Among 9 crystals that contain gallium, we look for one with a formation energy of -0.40 eV/atom within 0.07 eV/atom, calculating candidates one at a time with SevenNet-0 in SevenNet.

The table lists the volume per atom of each candidate from previous calculations.

| candidate | volume per atom (Å³) |
|---|---|
| GaCuS2 (P3m1) | 19.39 |
| LuAl2GaO6 (R3) | 10.19 |
| Al2Ga4PN5 (P3m1) | 12.57 |
| Ga3SbAs2 (Cm) | 25.64 |
| AlGaIn2O6 (R3) | 11.24 |
| CrGa2Fe (P4/mmm) | 12.79 |
| Ga5As4P (Imm2) | 23.11 |
| LaMgGa (P-62m) | 25.56 |
| GaCuF4 (R-3m) | 11.31 |

Earlier results for crystals that contain gallium show that those with a larger volume per atom mostly have a higher formation energy, which guides the choice. We start with GaCuF4, whose formation energy comes out as -1.84 eV/atom. This is too low, so a crystal with a larger volume per atom follows: GaCuS2 (19.39 Å³), which gives -0.51 eV/atom. Since the result is too low, we turn to a larger volume per atom and take Ga5As4P (23.11 Å³). It gives -0.36 eV/atom. This result is within tolerance of the target, so this is the crystal sought.